# Finding the biaxial strain in the (001) plane at which SrTi2PbO6 (P4/mmm) has a given density

We want the density of SrTi2PbO6 (P4/mmm) to be 6.40 g/cm³, within 0.01 g/cm³. The question is which biaxial strain in the (001) plane gives this. Calculations with PBE in VASP answer it. The allowed settings are 0, +0.75, +1.5 and +2.25 %. We cannot run a calculation at any other setting.

The first setting is 0 %. The value there is 6.53 g/cm³.

We have a value that is too high. It is known that stretching a crystal usually lowers its density. This points to +1.5 % as the next setting. That run gives 6.40 g/cm³. The target of 6.40 g/cm³ is reached within the tolerance. The search ends after two runs.